**A search of crystals of space group P-43m that contain phosphorus for a specified elastic constant C44**

We sought, among 12 crystals of space group P-43m that contain phosphorus, a crystal with an elastic constant C44 of 59 GPa to within 3 GPa. Candidates were calculated one after another with PBEsol using VASP.

For each candidate, the formation energy is already available from earlier calculations and is given in the table below.

```
candidate  formation energy (eV/atom)
B4PN3                           −0.66
In4BiP3                         −0.07
AlGa3P4                         −0.45
Ga3InP4                         −0.33
Al3InP4                         −0.47
Cu3PSe4                         −0.11
GaIn3P4                         −0.24
Al4PN3                          −1.00
Ga4PN3                          −0.36
Al4P3N                          −0.64
Ga4Sb3P                         −0.14
In4As3P                         −0.19
```

Among crystals of space group P-43m that contain phosphorus, a higher formation energy has mostly been found together with a lower elastic constant C44 in earlier results, and the selection of candidates was guided accordingly.

The calculation for Ga4Sb3P, taken first, gives 42 GPa. With the value below the target, the search moved to In4As3P, a crystal with a lower formation energy (−0.19 eV/atom), which gives 36 GPa. Contrary to the rule of thumb, the result for In4As3P moved away from the target, indicating that the formation energy is not the only factor. To raise the result, we selected a crystal with a lower formation energy: GaIn3P4, at −0.24 eV/atom. Its calculation yields 47 GPa. Since the result is too low, Ga3InP4, whose formation energy is lower at −0.33 eV/atom, was calculated next, giving 59 GPa. This crystal thus satisfies the target of 59 GPa within the tolerance and is the one sought.